**The lattice parameter c of TaS2 (R3m) as a function of pressure**

The aim is the pressure that brings the lattice parameter c of TaS2 (R3m) to 17.72 Å within 0.03 Å. The calculations use rev-vdW-DF2 in VASP. Calculations are available only at 0, 0.5, 1 and 2 GPa.

Starting at 0 GPa, we obtain 18.23 Å. It is known that pressure usually shortens the lattice parameters. As the result was too high, the search moved to 1 GPa and obtained 17.94 Å. A straight line through the last two runs reaches the target at about 1.76 GPa. The nearest available setting, 2 GPa, gives 17.72 Å. This value falls within the tolerance, and no further runs are needed.